## Worked example: finding the biaxial strain in the (001) plane at which InN (zinc blende) reaches a chosen density

In this exercise we ask at which biaxial strain in the (001) plane the density of InN (zinc blende) reaches 7.26 g/cm³, within 0.01 g/cm³. We answer it with LDA calculations in CP2K. The available settings are limited to -4.5, -3, -1.5 and 0 %.

At 0 %, the first calculation gives 7.00 g/cm³. The value so far is too low. Since stretching a crystal usually lowers its density, the next setting should be -3 %. It gives 7.16 g/cm³.

Using a linear estimate through the last two points gives about -4.9 %. The nearest setting is -4.5 %, and there the value is 7.26 g/cm³. We are within the tolerance now, and the search stops.